Target: a volume per atom of 18.18 Å³ for Cu2HgSiS4 (I-42m), within 0.08 Å³. Variable: pressure. Method: HSE06 in VASP. The available settings are restricted to 0, 2, 4, 6 and 8 GPa.

Run 1 is made at 0 GPa. Result: 19.51 Å³. With the result too high, the search turns to the side indicated by physics: pressure lowers the volume per atom. Accordingly, 4 GPa is run next and returns 18.59 Å³.

By a linear estimate through the last two points, the target lies at about 5.8 GPa. The next run uses 6 GPa and yields 18.23 Å³. That lies within the tolerance, so no further run is needed. Total: three runs.